Aim: to find the biaxial strain in the (100) plane at which the volume per atom of Ge2SnN4 (P2_1/m) reaches 14.08 Å³, within 0.01 Å³. Method: MACE-MPA-0 calculations in MACE. No setting other than -1.5, -1, -0.5 and 0 % can be used in the runs.

The first run is made at -1 % and gives 13.94 Å³. At this stage the result is too low, and stretching a crystal usually gives it more volume. Setting -0.5 % is therefore run next. It gives 14.01 Å³. On a linear estimate the target lies at about 0.00 %. Of the settings available, 0 % is nearest. It gives 14.08 Å³. The value is within the tolerance, which ends the search after three runs.